This exercise looks for a volume per atom of 12.64 Å³, within 0.50 Å³, among 11 crystals that contain tin. Candidates are run one after the other with vdW-DF-C09 in SIESTA 5.4.2. Below, the candidates are listed with their known mean atomic mass.

```
candidate	mean atomic mass (u)
Fe3Ni3Sn2 (P-6m2)	72.63
SiGeSn (Ima2)	73.14
CoCuAuSn (P3m1)	109.54
Ge5SnN8 (Pm)	42.42
SrHfSnPbO6 (P4/mmm)	68.80
Mg2Sn (antifluorite)	55.77
SiSn4Pb3 (Cm)	140.57
CdSnS2 (P4/mmm)	73.81
Sn2SeS (Pmm2)	87.11
MgSnO2 (Imma)	43.75
Pd3Sn (Cu3Au type)	109.49
```

For crystals that contain tin, earlier results link a higher mean atomic mass to a larger volume per atom in most cases. The choice of candidates follows this rule.

First we calculate SiGeSn: the volume per atom is 25.98 Å³. We need a lower value and therefore a lower mean atomic mass. The next candidate, MgSnO2 (43.75 u), yields 16.40 Å³. This is too high, so the next candidate has a lower mean atomic mass: Ge5SnN8, with 42.42 u. It gives 13.14 Å³. The result matches the target of 12.64 Å³, so this is the crystal sought. The search ends after three runs.